There are 11 crystals that contain nitrogen. We need one with a Young's modulus of 139.2 GPa within 6.0 GPa. Each candidate is run separately with MACE-MPA-0 in MACE. Formation energy for each candidate, known from earlier calculations:

```
candidate  structure  formation energy (eV/atom)
Zr4AlN3     P6_3/mmc                      −1.390
ZrHf4C4N         R3m                      −1.195
Nb2V4N3         C2/m                      −0.868
InN        rock salt                       0.253
ZrHfN2          Fdd2                      −1.741
ZrHf2W3N6         P3                      −0.793
YScAlN3           Pm                      −1.463
YScInN3         P2/m                      −1.093
HfTi3N4        Pm-3m                      −1.767
HfVCN            R3m                      −1.048
Ta4NbVN6          P3                      −0.969
```

For crystals that contain nitrogen, earlier results show a trend: those with a higher formation energy mostly have a lower Young's modulus. The search uses this. Start: ZrHf4C4N, with a Young's modulus of 473.0 GPa. The result is above target. We move to a higher formation energy and pick ZrHf2W3N6 (−0.793 eV/atom). Result: 142.7 GPa. This is the crystal in question, and the search is done.